Picking out a crystal of wanted elastic constant C33 from crystals that contain titanium

Which of 12 crystals that contain titanium has an elastic constant C33 of 332.2 GPa, within 10.0 GPa? We calculate the elastic constant C33 one candidate at a time with PET-OMat-S in UPET. The table below lists the formation energy for each candidate, as known from earlier calculations.

```
candidate    structure  formation energy (eV/atom)
TiAlIrRu          P4mm                      -0.895
HfTi6C7           R-3m                      -0.864
Ti2SnP        P6_3/mmc                      -0.819
TiTa8AlC6        P-6m2                      -0.580
TiTaNb2N4       P4/mmm                      -1.119
TiCuIrW           P4mm                      -0.094
HfTi2W3N6         P3m1                      -0.871
Ti2Al3PtRu4        R3m                      -0.851
Ti2AlMoC2       P6_3mc                      -0.667
TiNbWC2            R3m                      -0.503
Ti3V3Tl2C2       P-4m2                      -0.254
TiAl2Co4W       P4/mmm                      -0.333
```

Earlier results for crystals that contain titanium show that those with a higher formation energy mostly have a lower elastic constant C33. This guides the choice of candidates. The first candidate is Ti2SnP, with an elastic constant C33 of 178.2 GPa. With the result too low, we turn to TiTaNb2N4, which has a lower formation energy (-1.119 eV/atom). Result: 587.2 GPa. A linear estimate based on the last two results gives a formation energy of about -0.932 eV/atom. Of the remaining crystals, TiAlIrRu is closest at -0.895 eV/atom, and its result is 391.9 GPa. A straight line through the last two results puts the target at a formation energy of about -0.827 eV/atom. Of the candidates left, Ti2Al3PtRu4 comes nearest with -0.851 eV/atom, and it gives 337.6 GPa. Ti2Al3PtRu4 meets the target with 337.6 GPa, after four runs.